**Mean nearest-neighbour distance of LaCl3 (P6_3/m) as a function of biaxial strain in the (0001) plane**

This search varies the biaxial strain in the (0001) plane for LaCl3 (P6_3/m). The target is a mean nearest-neighbour distance of 2.9524 Å, give or take 0.0010 Å. The calculations use MACE-MPA-0 in MACE. The runs are limited to 0, +1.2, +2.4 and +3.6 %.

We start at 0 %. The result is 2.9608 Å. The first run sat at the edge of the available settings. Its value came out too high. All remaining candidates lie on one side, and +2.4 % is next. It yields 2.9425 Å. By a linear estimate, the target lies at about +1.1 %. The next run is at +1.2 %, the nearest available setting. It yields 2.9520 Å. The tolerance is met, so the search ends. It took three runs in total.